### Finding the pressure that gives ZnBeS2 (P-4m2) a chosen c-axis lattice thermal conductivity at 300 K

Let me now determine at which pressure the c-axis lattice thermal conductivity at 300 K of ZnBeS2 (P-4m2) equals 24.1 W/(m K) to within 0.2 W/(m K). I calculate it with PBEsol, running VASP. The runs I have available cover 0, 1.5, 3 and 6 GPa and nothing in between.

To start, I take 0 GPa and get 22.6 W/(m K). My first run used a setting at one end of the range, and the value came out too low. That leaves settings on one side only, so I try 3 GPa next, which gives 25.4 W/(m K).

Drawing a straight line through the last two results, I expect the target near 1.6 GPa. I take the closest available setting, 1.5 GPa, and get 24.1 W/(m K). The result lies within the tolerance of the target, so I am done after three runs.